### Looking through crystals that contain strontium for the right bulk modulus

The question was which of these 10 crystals that contain strontium reaches a bulk modulus of 50.66 GPa, give or take 5.00 GPa. I worked through them one by one with PBEsol in VASP 6.6.1. For each candidate, the volume per atom is known from calculations done before:

| candidate | volume per atom (Å³) |
|---|---|
| Sr3CaTe4 (Pm-3m) | 35.034 |
| SrHF (P4/nmm) | 16.125 |
| SrZrO3 (Pnma) | 13.714 |
| Sr2TiSnO6 (P4/mmm) | 12.639 |
| Sr3CaBr2N2 (Pm) | 22.909 |
| BaSr (CsCl type) | 54.991 |
| SrCd3F8 (Pm-3m) | 13.788 |
| SrCd2Bi2 (P-3m1) | 31.591 |
| SrRh2 (cubic Laves) | 18.483 |
| SrTe (rock salt) | 36.181 |

From what we already know about crystals that contain strontium, a lower bulk modulus usually comes with a larger volume per atom. That guided the next pick. I started with SrCd2Bi2, whose bulk modulus came out at 37.50 GPa. As the last result was too low, the search moved to a smaller volume per atom and took Sr3CaBr2N2 (22.909 Å³), giving 52.11 GPa. That makes this the crystal I was after, matching 50.66 GPa closely enough.